# Finding the thickness of a film with (100) faces that gives SrS3 (Aea2) a target ionisation energy

Question: at which thickness of a film with (100) faces does the ionisation energy of SrS3 (Aea2) come to 5.036 eV, within 0.010 eV? I answer it with HSE06 calculations in the unnamed plane-wave code. Only 6.7, 10.1, 13.5 and 16.9 Å can be computed, so I stay with those.

I start at 10.1 Å. It gives 5.069 eV. Too high. One run does not show which way to go, so I try 6.7 Å. It gives 5.307 eV.

Wrong direction. I go to the other side, 13.5 Å. It gives 5.056 eV. Closer, not there yet. I continue to 16.9 Å and get 5.031 eV. That is within the tolerance, so I stop here.